Let us ask at what pressure the band gap of CaSnO3 (R3m) equals 2.397 eV, allowing a tolerance of 0.060 eV. The answer comes from calculations with LDA, made in VASP. Calculations are available only at the following settings: 0, 4, 8 and 16 GPa.

The search starts at 0 GPa, where the calculation gives 1.743 eV. The first run used a setting at one end of the available range, and its value came out too low. Only the settings on one side of it therefore remain, and the next is 8 GPa, which gives 2.391 eV. The target of 2.397 eV is thus met within the tolerance, and the search ends.